To find the pressure at which Al2In2BN5 (R3m) had a mean nearest-neighbour distance of 1.8346 Å, within 0.0020 Å, a series of PET-OMat-S calculations was run in UPET. Only the settings 0, 3, 6 and 12 GPa were available for the runs.

The first value obtained, at 0 GPa, was 1.8431 Å.

The result up to this point had been too high. As pressure usually brings the atoms closer together, 3 GPa lay on the side that should correct this, and it gave 1.8340 Å.

This was within the tolerance, and the search ended there.

According to an interpolation between the runs, exactly 1.8346 Å corresponded to about 2.80 GPa.